We determine the share of Hg replaced by Pb at which the lattice parameter a of HgS (zinc blende) reaches 5.92 Å within 0.01 Å, using SevenNet-l3i5+D3(BJ) calculations in SevenNet. Runs are available at 0, 3.7, 6.25 and 12.5 % and at no intermediate values.

We start at 6.25 % and obtain 5.96 Å.

The value exceeds the target. Since a single run gives no direction, we try 3.7 % next, obtaining 5.95 Å.

Further along, at 0 %, the result is 5.93 Å.

Agreement with the target of 5.92 Å is within the tolerance, which concludes the search after three runs.

In order of execution, the calculations discussed above are as follows.

| share replaced (%) | a (Å) |
|---|---|
| 6.25 | 5.96 |
| 3.7 | 5.95 |
| 0 | 5.93 |